### Searching crystals of space group Cm for a chosen band gap

The search covers 12 crystals of space group Cm, looking for one with a band gap of 1.6 eV, within 0.2 eV. Each candidate is calculated separately with HSE06@PBE in GPAW 26.7.0. The structures themselves come from an earlier relaxation with PBE. The following table lists the known mean atomic mass of each candidate.

| candidate | mean atomic mass (u) |
|---|---|
| LuAl2GaO6 | 39.5 |
| MgGeO3 | 29.0 |
| Al2In3As2P3 | 64.1 |
| CdSn5O6 | 66.8 |
| YAl2In2N5 | 44.3 |
| Si7Ge8Sn | 56.0 |
| KAgN2O4 | 29.9 |
| Al2Ga5InN8 | 39.3 |
| Cd5Te4Se | 115.1 |
| MgBe3O4 | 14.4 |
| Zn3Al2GaTl3O12 | 53.6 |
| Zn3HgS4 | 65.6 |

Earlier results for crystals of space group Cm show that those with a higher mean atomic mass mostly have a smaller band gap. This guides the choice of the next candidate.

First up is KAgN2O4, which gives 3.9 eV.

Since the result is too high, the search turns to Al2In3As2P3, whose mean atomic mass is higher at 64.1 u. Its result is 1.5 eV.

This crystal meets the target, and the search stops here.